## Locating a target density among crystals that contain zirconium

The task is to pick, from 9 crystals that contain zirconium, a crystal with a density of 7.91 g/cm³ within 0.10 g/cm³. We calculate the density with PBE in GPAW 26.7.0, one candidate at a time.

The candidates and their known mean atomic mass are these:

| candidate | structure | mean atomic mass (u) |
|---|---|---|
| Zr2TiNbSi4 | Pmmm | 54.4 |
| ZrSb2 | Fddd | 111.6 |
| CaZrAl2O6 | P4/mmm | 28.1 |
| Sr2ZrNbO6 | C2/m | 45.5 |
| Zr2CoAg | Amm2 | 87.3 |
| SrZrO3 | P4mm | 45.4 |
| ZrAl3 | Cu3Au type | 43.0 |
| ZrHf4GeO12 | I222 | 59.4 |
| ZrSiO4 | P-3m1 | 30.6 |

For crystals that contain zirconium, a higher mean atomic mass mostly goes with a higher density, as earlier results show. We use this to choose among the candidates.

1. For Sr2ZrNbO6, the first candidate, the result is 5.51 g/cm³.
2. Since the result is too low, we move to Zr2CoAg, whose mean atomic mass of 87.3 u is higher. Its result is 7.82 g/cm³.

The result agrees with 7.91 g/cm³ within the tolerance, so this is the crystal that was sought.